The aim is to find, among 11 crystals of space group Cc, one with a Young's modulus of 120.0 GPa to within 4.0 GPa. I compute the Young's modulus for one candidate at a time using PBE in VASP 6.6.1. Earlier calculations give the volume per atom for each candidate, as summarised below.

| candidate | volume per atom (Å³) |
|---|---|
| GaCuSeS | 20.862 |
| LiPSe2 | 21.998 |
| InCuSeS | 23.583 |
| AlAgSeS | 23.352 |
| HfGeN2O | 17.471 |
| Al3As2P | 22.595 |
| BaSeS | 32.431 |
| Ge2CSO | 18.195 |
| SiSnN2O | 15.284 |
| TiSiN2O | 14.394 |
| SnCO4 | 13.460 |

I guide the selection by a trend seen in earlier results for crystals of space group Cc: a larger volume per atom mostly comes with a lower Young's modulus.

For the first candidate, Al3As2P, the calculation gives 105.9 GPa. The result falls short of the target. I therefore choose GaCuSeS, whose volume per atom is smaller at 20.862 Å³, and obtain 82.5 GPa. GaCuSeS does not follow the rule of thumb, indicating that factors other than the volume per atom also count. Since the value is too low, the next candidate should have a smaller volume per atom. I take TiSiN2O (14.394 Å³), which yields 120.6 GPa. This crystal matches the target of 120.0 GPa within the tolerance, so it is the one I was looking for. The search took three runs.